For KLi2BN2 (I4/mmm), the biaxial strain in the (110) plane was sought at which the band gap equalled 4.027 eV to within 0.006 eV. The band gap was calculated with r2SCAN using Quantum ESPRESSO. Before these calculations, the structures were relaxed with LDA. No settings other than 0, +0.5, +1 and +1.5 % could be used for the runs.

Starting at 0 %, the calculation gave a value of 4.115 eV.

Because the opening run sat at an extreme of the range and its result exceeded the target, the search continued from the one side left open. Setting +0.5 % was tried next and yielded 4.073 eV.

Drawing a straight line through the two most recent results gave an estimate of about +1.05 %. At +1 %, the nearest setting available, the value was 4.031 eV.

This value satisfied the tolerance set for the target, and the search finished after three runs in total.